## The thickness of a film with (001) faces at which Co (fcc) reaches a target net spin moment per atom

The aim is to find the thickness of a film with (001) faces that brings the net spin moment per atom of Co (fcc) to 1.634 μB within 0.003 μB. We calculate this with PBEsol in VASP 6.6.1. We compute this quantity only at 3.5, 8.8, 14 and 19.3 Å.

At 3.5 Å, the calculation yields 1.784 μB. The search starts at one end of the range, where the value turns out too high. The remaining settings all lie on one side, and the run with 8.8 Å returns 1.693 μB.

This moves toward the target without reaching it. A further step to 14 Å gives 1.635 μB. With this value inside the tolerance around the target of 1.634 μB, the search concludes.

We summarize all of these runs below, in the order in which they were made.

```
thickness (Å)  net moment per atom (μB)
3.5                               1.784
8.8                               1.693
14                                1.635
```